### Selecting among films that contain magnesium by surface energy

The aim is to identify one of 12 films that contain magnesium with a surface energy of 0.25 J/m², accurate to 0.04 J/m², and PET-OMAD-S calculations in UPET 0.3.1 are carried out candidate by candidate.

As a starting point, the mean nearest-neighbour distance of every candidate is available from earlier calculations, and these values are given in the following table.

| candidate | crystal structure | film | mean nearest-neighbour distance (Å) |
|---|---|---|---|
| MgSe(001) | rock salt | 8.2 Å | 2.6670 |
| MgTiO3(11-20) | R-3 | 5.1 Å | 1.8803 |
| Mg2CdHgTe4(11-20) | P3m1 | 11.4 Å | 2.7590 |
| Mg2SeS(100) | Pmmn | 5.6 Å | 2.5550 |
| MgSnN2(11-20) | R3m | 5.1 Å | 1.9947 |
| MgCd2Te3(010) | Imm2 | 20.6 Å | 2.7800 |
| MgAg(10-10) | R-3m | 5.2 Å | 2.7112 |
| CaMgSi(010) | Pnma | 4.4 Å | 2.7098 |
| BaMgSi(100) | P4/nmm | 9.2 Å | 2.9017 |
| MgF2(001) | Pa-3 | 7.5 Å | 1.9439 |
| MgPb3S4(10-10) | R-3m | 5.8 Å | 2.5871 |
| Mg2Pt(101) | I4/mcm | 18.9 Å | 2.6665 |

Among films that contain magnesium, earlier results indicate that a larger mean nearest-neighbour distance mostly goes together with a lower surface energy, which served as a guide in selecting the next candidate.

The search starts with CaMgSi(010), for which the calculation gives 0.91 J/m². Because the last value is too high, MgCd2Te3(010) is chosen next for its larger mean nearest-neighbour distance of 2.7800 Å, yielding 0.26 J/m². This crystal is therefore the one that was sought, and the search ended there.